For YNiBi (half-Heusler), the biaxial strain in the (001) plane was sought at which the mean nearest-neighbour distance equalled 2.7641 Å to within 0.0030 Å. All runs used r2SCAN in VASP 6.6.1. No runs could be made outside the settings -2, -1, 0, +1 and +2 %.

The starting point was 0 %. The result was 2.7931 Å. It was known that stretching a crystal usually moves its atoms apart. As the current value was too high, the search moved to -2 %, which gave 2.7654 Å. This was within the tolerance, and the search ended after two runs.